Finding a crystal with a set longitudinal speed of sound among crystals of space group R3m

Among 10 crystals of space group R3m, we looked for a longitudinal speed of sound of 5.77 km/s to within 0.10 km/s, calculating one candidate at a time with PBEsol in the unnamed code. The mean atomic mass was already known for every candidate and is listed below.

| candidate | mean atomic mass (u) |
|---|---|
| Ca2ClF3 | 28.77 |
| TaSiC2 | 58.26 |
| In7As6P | 91.73 |
| Ga2In5N7 | 57.97 |
| Al4GaSb5 | 78.65 |
| InCdSbS | 95.26 |
| NbVCS | 46.98 |
| Zr2CoAuSn2 | 112.63 |
| Zn3HgSeS3 | 71.49 |
| B5SbAsP3 | 34.37 |

We used a trend from earlier results for crystals of space group R3m: those with a higher mean atomic mass mostly have a lower longitudinal speed of sound. The first candidate was NbVCS, and its longitudinal speed of sound came out as 7.42 km/s. The value was above the target. We moved to a higher mean atomic mass and took Al4GaSb5 (78.65 u), which gave 4.54 km/s. From a linear estimate through the last two results, the target lay near a mean atomic mass of 65.12 u. Of the candidates left, Zn3HgSeS3 came closest with 71.49 u. It gave 4.36 km/s. Zn3HgSeS3 did not follow the rule of thumb: its result lay further from the target. The mean atomic mass was not all that mattered, so we kept going. Since the result was too low, we chose Ga2In5N7, with a lower mean atomic mass (57.97 u). Its result was 5.77 km/s. That matched the target of 5.77 km/s, and no further crystals were checked.